Goal: a Fermi velocity of 5.224 ×10⁵ m/s, within 0.300 ×10⁵ m/s. Candidates: 9 crystals of space group R3m. Method: r2SCAN+SOC in the unnamed plane-wave code, one candidate per run. The structures come from an earlier relaxation with r2SCAN.

The mean atomic mass of each candidate is already known:

| candidate | mean atomic mass (u) |
|---|---|
| TiNbC | 51 |
| HfNbC | 94 |
| GaAgSn | 99 |
| ZrNbC | 65 |
| CuAgSn | 97 |
| TiMoCN | 42 |
| NbAlC | 44 |
| TiMoC | 52 |
| AgAuSn | 141 |

We choose by mean atomic mass. For crystals of space group R3m, a higher mean atomic mass has mostly gone with a higher Fermi velocity.

We begin with AgAuSn and get 9.181 ×10⁵ m/s. The result is above the target. We pick a crystal with a lower mean atomic mass. This is CuAgSn, at 97 u. It gives 9.711 ×10⁵ m/s. The rule of thumb did not hold for CuAgSn. Its result moved away from the target. The mean atomic mass is not all that counts. The search goes on. Being too high, this led us to a candidate with a lower mean atomic mass, namely NbAlC (44 u), for which the calculation gives 5.903 ×10⁵ m/s. This is too high, so we need a lower mean atomic mass. TiMoCN has 42 u. Its result is 5.425 ×10⁵ m/s. This crystal fits. The search stops here.